## Finding a target density among crystals that contain niobium

The goal is to find, among 11 crystals that contain niobium, one with a density of 11.225 g/cm³ ± 0.200 g/cm³. Each candidate is calculated with PBEsol in the unnamed code. The mean atomic mass is available for each candidate beforehand:

| candidate | structure | mean atomic mass (u) |
|---|---|---|
| CaNb2PbO6 | P4/mmm | 52.91 |
| Li2TaNbN2Cl2 | P-6m2 | 48.33 |
| TaNb3V2C6 | C2/m | 52.80 |
| TiTaNb2C4 | P4/mmm | 57.83 |
| HfNb4C5 | R-3m | 61.02 |
| Nb2W | I4/mmm | 123.22 |
| Nb2O5 | Cmmm | 37.97 |
| Ti3NbN4 | Cmmm | 36.57 |
| NbCr2 | P6_3/mmc | 65.63 |
| Nb2CN | P3m1 | 52.96 |
| ZrHfTa4Nb6N12 | Cm | 71.63 |

Among crystals that contain niobium, a higher mean atomic mass has mostly gone with a higher density in earlier results. The search uses this to pick candidates.

The search begins with Nb2O5, whose density is 4.590 g/cm³. Below the target, so the search turns to a higher mean atomic mass. Nb2W, at 123.22 u, yields 12.175 g/cm³. That is too high, so a crystal with a lower mean atomic mass comes next: ZrHfTa4Nb6N12, with a mean atomic mass of 71.63 u. It gives 11.211 g/cm³. This crystal matches the target of 11.225 g/cm³, and the search ends after three runs.